It was to be determined at which biaxial strain in the (100) plane the effective hole mass of AlGa5As3P3 (Pm) comes to 0.168 mₑ within 0.002 mₑ. Calculations were performed with VASP 6.6.1 at the PBE level. No runs can be carried out except at -2.25, -1.5, -0.75 and 0 %.

The first run, at 0 %, gave 0.158 mₑ. A value below the target was obtained in the first run, which used a setting at one end of the range. The search is therefore continued on the one remaining side, with -0.75 %. The result is 0.164 mₑ.

Drawing a straight line through the last two points yields about -1.25 % for the target. The next run was therefore performed at -1.5 %, giving 0.168 mₑ. The target of 0.168 mₑ is thus met within the tolerance, and the search is ended after three runs.